### Choosing the pressure for a wanted lattice parameter b of Na4SiGeO6 (Cm)

Question: at which pressure does the lattice parameter b of Na4SiGeO6 (Cm) reach 10.5325 Å, within 0.0200 Å? Calculations with PBE in Quantum ESPRESSO 7.5 answer it. Calculations can be done at 0, 3, 6 and 9 GPa and at no other settings.

The first run, at 0 GPa, gives 10.8146 Å.

Pressure usually shortens the lattice parameters. With the current value too high, the next setting is 6 GPa, which yields 10.5777 Å.

Moving further in the same direction, to 9 GPa, gives 10.5009 Å.

The search ends without a match. Of 6 GPa and 9 GPa, whose results enclose the target 10.5325 Å, 9 GPa is closer with 10.5009 Å, but still outside tolerance. A linear estimate places the target at about 7.8 GPa.